One by one, 11 crystals that contain copper can be calculated with CHGNet 0.3.0 in the chgnet package. The question is which of them has a density of 4.687 g/cm³, within 0.200 g/cm³.

We already have the mean atomic mass of each crystal, as listed here.

```
candidate  structure  mean atomic mass (u)
Mg6CuSn         Amm2                 41.01
SrCu2As2       P-3m1                 72.91
FeCuSO          P3m1                 41.86
MgCu2O3         Pmmn                 33.23
LaTi2CuO6     P4/mmm                 39.42
GaCuS2         I-42d                 49.35
ZnCu2GeS4      I-42m                 49.17
CuAuSn2         P3m1                124.48
CuO         P4_2/mmc                 39.77
Li2VCuS4       P-42m                 32.08
CdCuO2        P4/mmm                 51.99
```

A pattern from earlier results for crystals that contain copper helps here: those whose mean atomic mass is higher mostly have a density that is higher.

The search starts with CdCuO2, whose density turns out to be 7.333 g/cm³. That is too high, so the next candidate should have a lower mean atomic mass: Li2VCuS4, at 32.08 u. It gives 2.283 g/cm³. A straight line through the last two results puts the target at a mean atomic mass of about 41.56 u. Of the crystals left, FeCuSO comes nearest, at 41.86 u, and gives 4.575 g/cm³. The value lies within the tolerance, which makes this crystal the answer to the search.